Target band gap within crystals of three elements

This search covers 11 crystals of three elements. It seeks a band gap of 2.847 eV (tolerance 0.100 eV) and calculates it with AM05 in ABINIT for one candidate at a time. Structural relaxation used a different method, HSE06.

Known mean atomic masses of the candidates:

```json
[
  {"candidate": "InBN2 (R3m)", "mean atomic mass (u)": 38.4},
  {"candidate": "Na2CO3 (P6_3/mmc)", "mean atomic mass (u)": 17.7},
  {"candidate": "GaBN2 (R3m)", "mean atomic mass (u)": 27.1},
  {"candidate": "Ba5TeSe4 (I4/m)", "mean atomic mass (u)": 113.0},
  {"candidate": "SrBi2O6 (P-31m)", "mean atomic mass (u)": 66.8},
  {"candidate": "Ca5TeSe4 (I4/m)", "mean atomic mass (u)": 64.4},
  {"candidate": "AlAuS2 (P3m1)", "mean atomic mass (u)": 72.0},
  {"candidate": "MgBe2N2 (P-3m1)", "mean atomic mass (u)": 14.1},
  {"candidate": "MgTiO3 (R-3)", "mean atomic mass (u)": 24.0},
  {"candidate": "MgHfO3 (R-3)", "mean atomic mass (u)": 50.2},
  {"candidate": "SrSnO3 (I4/mcm)", "mean atomic mass (u)": 50.9}
]
```

Among crystals of three elements, a higher mean atomic mass has mostly gone with a smaller band gap in earlier results, and the choice follows this. The first candidate is AlAuS2. Its band gap comes out at 1.051 eV. Too low. Next comes GaBN2, with a lower mean atomic mass of 27.1 u, giving 2.888 eV. The match to 2.847 eV identifies this crystal as the one sought. Two runs were made in all.